Problem: for InAg6Sn (P4/mmm), which biaxial strain in the (001) plane brings the density to 9.46 g/cm³ within 0.01 g/cm³? Each trial is a PBE calculation in VASP 6.6.1. Only the settings -1.5, 0, +1.5 and +3 % can be used for runs.

A first run at 0 % yields 9.51 g/cm³. The value is too high. We know that stretching a crystal usually lowers its density, so +3 % is the setting to try, and it yields 9.40 g/cm³. By a straight line through the last two runs, the target lies at about +1.4 %. Running +1.5 %, the closest available, yields 9.47 g/cm³. This matches 9.46 g/cm³ within the tolerance, which ends the search.